The task is to find, among 11 elemental crystals, one with an elastic constant C11 of 184.50 GPa, to within 20.00 GPa. Each candidate is calculated separately with MS2 in VASP 6.6.1.

Values of the volume per atom for all candidates, known from earlier calculations, are given here.

| candidate | volume per atom (Å³) |
|---|---|
| Nb (bcc) | 18.056 |
| Pt (fcc) | 14.886 |
| Pd (fcc) | 14.613 |
| Te (P3_121) | 32.715 |
| Cu (fcc) | 11.126 |
| V (bcc) | 13.143 |
| Mo (bcc) | 15.579 |
| Au (fcc) | 16.880 |
| Au (bcc) | 16.963 |
| W (bcc) | 15.736 |
| Na (bcc) | 38.377 |

Within elemental crystals, the elastic constant C11 has mostly been lower where the volume per atom is larger, according to earlier results. This rule, limited to elemental crystals, steers the choice of candidates.

The search starts with Te, which gives 36.15 GPa. The value is too low. A smaller volume per atom should help, so Au (bcc) (16.963 Å³) is next. Its result is 169.68 GPa. That is within the tolerance of the target, and this crystal is the one we wanted.